To identify a crystal with a density of 5.76 g/cm³ (tolerance 0.20 g/cm³) among 12 crystals that contain zinc, candidates were calculated sequentially with PBE in CP2K 2026.2. The mean atomic mass of each candidate is already known and is listed below.

```
candidate,structure,mean atomic mass (u)
LaZn2B,P6_222,70
Zn5CdS6,P3m1,53
Mg2ZnCdO4,P3m1,36
ZnHgSiS4,I-4,60
MgZnCdO3,Cm,42
ZnS,zinc blende,49
Zn4Cu2AuRh,Pmmm,86
Zn2Cd2SeS3,P3m1,66
ZnCdSi,P-6m2,69
LaZn2,cubic Laves,90
Zn2Pt,antifluorite,109
Zn2SiSnO6,R3,37
```

Earlier results show that densities of crystals that contain zinc mostly rise with their mean atomic masses. The choice of candidates follows this.

The search starts with Mg2ZnCdO4, which gives 4.44 g/cm³.

Below target. Next is ZnS, with a higher mean atomic mass (49 u). Result: 3.99 g/cm³.

For ZnS, the value shifted in the wrong direction. The mean atomic mass therefore does not determine the result alone, and further candidates are needed. Since the value is below the target, ZnCdSi is chosen next for its higher mean atomic mass of 69 u. It yields 5.71 g/cm³.

With this result the target of 5.76 g/cm³ is met. This is the crystal sought.